At which biaxial strain in the (0001) plane does the density of Ge (P6_3/mmc) reach 4.808 g/cm³, within 0.007 g/cm³? This is determined here through GFN1-xTB calculations in tblite. Results can be obtained at 0, +0.75, +1.5 and +2.25 %. Intermediate or additional settings are not available.

The search begins at 0 %, which gives 4.946 g/cm³.

At this stage the result is too high. It is known that stretching a crystal usually lowers its density. The search therefore moves to +0.75 %, where the value is 4.897 g/cm³.

The straight line through the previous two results meets the target at about +2.11 %. Taking the nearest available setting, +2.25 %, the value obtained is 4.803 g/cm³.

This lies within the tolerance, and the search ends here.